Biaxial strain in the (0001) plane needed for a chosen band gap in W3MoSe6S2 (P3m1)

This entry tracks a search for the biaxial strain in the (0001) plane that brings the band gap of W3MoSe6S2 (P3m1) to 0.352 eV, within 0.020 eV, using PBE+D3(BJ) calculations in GPAW 26.7.0. Bear in mind that we can only look at -1.6, -0.8, 0, +0.8 and +1.6 %, since those are the settings for which runs can be done here.

The search begins at 0 %, which gives 0.489 eV. That is too high, and one run alone does not show which way to move, so a second run was made at +0.8 %. It gives 0.350 eV. That meets the target within the tolerance, which ends the search after two runs. By interpolation between the runs, the value would equal 0.352 eV at roughly +0.788 %.